Goal: find one of 10 crystals of space group C2/m with a formation energy of -1.8050 eV/atom, within 0.0900 eV/atom. Candidates are calculated one by one with SevenNet-l3i5 in SevenNet.

The table lists the mean nearest-neighbour distance of each candidate from earlier calculations.

<table>
<tr><th>candidate</th><th>mean nearest-neighbour distance (Å)</th></tr>
<tr><td>HfNb3O8</td><td>2.0646</td></tr>
<tr><td>Sc3GaIn2N6</td><td>2.2250</td></tr>
<tr><td>Y5ScTa2O14</td><td>2.1004</td></tr>
<tr><td>Pb4SeS3</td><td>3.0144</td></tr>
<tr><td>Al3GaCu4O8</td><td>1.8932</td></tr>
<tr><td>ScTaPb2S6</td><td>2.5589</td></tr>
<tr><td>NbWGe4</td><td>2.7107</td></tr>
<tr><td>BaBiO3</td><td>2.3025</td></tr>
<tr><td>Pb5SeS4</td><td>3.0055</td></tr>
<tr><td>Sn7Se5S2</td><td>2.9618</td></tr>
</table>

The search relies on a rule for crystals of space group C2/m. From earlier results, those with a larger mean nearest-neighbour distance mostly show a higher formation energy.

1. First candidate: Y5ScTa2O14. Result: -3.3207 eV/atom.
2. Below the target, so we move to a larger mean nearest-neighbour distance. NbWGe4 has 2.7107 Å and gives -0.0732 eV/atom.
3. Linear estimate: a mean nearest-neighbour distance of about 2.3852 Å. Nearest remaining candidate: BaBiO3 (2.3025 Å). Result: -1.8249 eV/atom.

This crystal meets the target of -1.8050 eV/atom. The search ends here.